At which strain along [1-100] under uniaxial stress does the maximum zone-centre phonon frequency without LO shift of SnS2 (CdI2 type) attain 343.7 cm⁻¹, within a tolerance of 0.5 cm⁻¹? This question is addressed by PBE+D3(BJ) calculations in the unnamed plane-wave code. Runs could be performed exclusively at -3.6, -2.4, -1.2 and 0 %, and no intermediate settings were considered.

We begin at 0 %, which gives 333.3 cm⁻¹. A result that is too low at the outermost setting leaves only one direction open. The subsequent run therefore used -1.2 %, for which the value was 336.9 cm⁻¹. A linear estimate from the last two runs gives about -3.5 %. The nearest setting that can be used is -3.6 %, yielding 344.0 cm⁻¹. The result agrees with the target of 343.7 cm⁻¹ within the tolerance, which concludes the search.